**A minimum optical phonon frequency to order: picking from crystals of space group Pmm2**

To find which of 11 crystals of space group Pmm2 reaches a minimum optical phonon frequency of 99.14 cm⁻¹, to within 5.00 cm⁻¹, the candidates go through PET-OMat-S calculations in UPET one at a time. Earlier calculations supply one number per candidate, the bulk modulus:

```
candidate   bulk modulus (GPa)
Ga5InP6                   72.0
CoCuAgSn                 106.0
Al4SbAs2P                 64.8
NiPd2Rh                  176.4
NbMoN2                   340.7
Ti2NbAl5                 116.3
Al5NiCu2                 107.0
Na4Fe4As3P                41.7
AlGaInSb3                 42.0
ZrSi5Ge2C4               130.2
Mg2Cd2Te3S                37.3
```

A pattern from earlier results for crystals of space group Pmm2 helps here: those whose bulk modulus is higher mostly have a minimum optical phonon frequency that is higher.

The search starts with NbMoN2, whose minimum optical phonon frequency turns out to be 189.21 cm⁻¹.

Since the result is too high, the search turns to NiPd2Rh, whose bulk modulus is lower at 176.4 GPa. Its result is 98.82 cm⁻¹.

This crystal meets the target, and the search stops here.